Finding the biaxial strain in the (110) plane that gives SiO2 (Fd-3m) a chosen strain normal to the plane

The question here is at which biaxial strain in the (110) plane the strain normal to the plane of SiO2 (Fd-3m) reaches -1.316 %, within 0.200 %. We answer it with PBE calculations in VASP 6.6.1. The available settings are limited to -2, -1, +1 and +2 %.

Our first try is at -1 %, which gives 0.869 %. Our current value is too high, and a crystal that is stretched in a plane usually gets thinner across it. The search therefore moves to +1 %, which gives -0.829 %.

The last two runs, joined by a straight line, put the target at roughly +1.6 %. At +2 %, the closest setting to that, the result is -1.618 %. Between the neighbouring settings +1 % and +2 %, the results bracket the target of -1.316 %, but neither lies within the tolerance. So no available setting works here. The nearest is +2 %, giving -1.618 %, and a straight line between the two results suggests the target would be met at about +1.6 %.